## Finding the pressure that gives MgF2 (rutile) a desired minimum direct gap

We want to find the pressure at which MgF2 (rutile) has a minimum direct gap of 7.62 eV, to within 0.03 eV, using PBE calculations in Elk. All structures were first relaxed with PBEsol and then used as they were. Calculations are available only at the following settings: 0, 3, 6 and 9 GPa.

The first run, at 0 GPa, gives 7.10 eV. The opening run was placed at the edge of the range of settings. Its result fell short of the target, which leaves only the settings on one side to explore. Moving to 3 GPa gives 7.29 eV.

A linear estimate from the last two points puts the target near 8.2 GPa, so we run at 9 GPa, the closest setting, and obtain 7.63 eV. Since this agrees with 7.62 eV within the tolerance, the search is complete after three runs.